Tuning the lattice parameter a of SnPbSeO2 (I4mm) by pressure

This study addressed the pressure required for a lattice parameter a of 3.769 Å in SnPbSeO2 (I4mm), within 0.004 Å. The lattice parameter a was calculated with MACE-MPA-0 using MACE. Only the settings 0, 3, 6 and 9 GPa were available for the calculations.

The starting point was 0 GPa, with a result of 3.810 Å. The next step followed from the fact that pressure usually shortens the lattice parameters. Given that the value so far was too high, 6 GPa was evaluated and produced 3.760 Å. Since the target fell between the values obtained at 0 GPa and 6 GPa, an intermediate run at 3 GPa followed and yielded 3.781 Å. The results for 3 GPa and 6 GPa, adjacent among the available settings, enclosed the target of 3.769 Å, but both missed the tolerance. With 3.760 Å, 6 GPa was the closer of the two. A linear estimate between them located the target near 4.7 GPa.